We are given 12 films that contain sulfur and wish to find one whose electron affinity lies within 0.06 eV of 3.21 eV. The electron affinity is computed for a single candidate at a time, with PBEsol in VASP 6.6.1. Earlier calculations have provided the band gap for every candidate. These are collected in the following table.

| candidate | crystal structure | film | band gap (eV) |
|---|---|---|---|
| Zn4SeS3(010) | Cm | 9.6 Å | 2.4 |
| TiAg4S4(100) | I-42m | 8.8 Å | 0.5 |
| Zn3BeSeS3(11-20) | P3m1 | 9.4 Å | 2.5 |
| Na3AsS4(001) | I-43m | 7.0 Å | 2.1 |
| BiSI(010) | Pnma | 4.2 Å | 2.3 |
| RbInS2(110) | I-42d | 7.8 Å | 2.1 |
| Zn5SeS4(100) | Imm2 | 3.8 Å | 2.8 |
| HfSnS3(010) | Pnma | 3.7 Å | 2.0 |
| CdS(110) | zinc blende | 18.6 Å | 1.3 |
| ZnCd2SeS2(100) | I-4m2 | 8.1 Å | 1.5 |
| CdHgTeS(11-20) | P3m1 | 6.6 Å | 1.4 |
| LiGaS2(100) | Pmn2_1 | 5.7 Å | 2.2 |

Previous results for films that contain sulfur suggest that a larger band gap generally accompanies a smaller electron affinity. The choice of candidate is guided by this.

1. We begin with Zn3BeSeS3(11-20), and its electron affinity is found to be 3.30 eV.
2. Since the value is too high, we choose Zn5SeS4(100), with a larger band gap of 2.8 eV, and obtain 3.25 eV.

This is the crystal that meets the target of 3.21 eV, and we stop after two runs.